We want to find the share of S replaced by I at which Cu2ZnSnS4 (I-4) has a lattice parameter c of 11.360 Å, allowing 0.030 Å either way. Each run is a calculation with PET-OMAD-S in UPET. Runs are available at 0, 6.25, 12.5 and 25 % and at no other settings.

Our starting point is 0 %, which gives 10.742 Å. The value from the first run, made at the end of the range, is too low. The remaining settings all lie on one side, so 6.25 % comes next. It yields 10.872 Å. From a linear estimate through the last two runs we get about 29.7 %, so we run at the nearest available setting, 25 %. It gives 11.345 Å. This result is close enough to the target, so the search stops after three runs.